**Finding the biaxial strain in the (0001) plane that gives YOF (R-3m) a chosen minimum direct gap**

At what biaxial strain in the (0001) plane does the minimum direct gap of YOF (R-3m) come to 4.891 eV, within 0.010 eV? To answer this, we carried out PBEsol calculations with VASP. Runs could be performed only at -2.4, -1.2, 0, +1.2 and +2.4 %.

At 0 %, the first calculation yields 4.963 eV. The result is too high, but with only one point the direction of change is unknown. A second run at −1.2 % gives 5.041 eV.

A straight line through the last two runs reaches the target at about +1.1 %. The nearest available setting is +1.2 %, which gives 4.897 eV. With this, the target of 4.891 eV is met within the tolerance, and the search is finished after three runs.

The following table gives the complete list of runs, kept in the order in which they were done.

<table>
<tr><th>strain (%)</th><th>minimum direct gap (eV)</th></tr>
<tr><td>0</td><td>4.963</td></tr>
<tr><td>−1.2</td><td>5.041</td></tr>
<tr><td>1.2</td><td>4.897</td></tr>
</table>